Which share of Ge replaced by Si brings the density of Ge (diamond) to 4.194 g/cm³, give or take 0.100 g/cm³? The answer comes from PW91 calculations in GPAW 26.7.0. Results are available for 0, 37.5, 50, 75 and 100 %, and nowhere in between.

Starting at 50 % gives a value of 3.793 g/cm³.

One run cannot show the direction, and this one came out too low. The next run, at 0 %, gives 5.042 g/cm³.

A straight line through the last two runs reaches the target at about 34 %. The nearest available setting is 37.5 %, which gives 4.133 g/cm³.

That result is close enough to 4.194 g/cm³, and the search stops after three runs.

Below is a record of each run described so far, listed in the order in which it was carried out.

\begin{tabular}{lr}
\hline
share replaced (\%) & density (g/cm³) \\
\hline
50 & 3.793 \\
0 & 5.042 \\
37.5 & 4.133 \\
\hline
\end{tabular}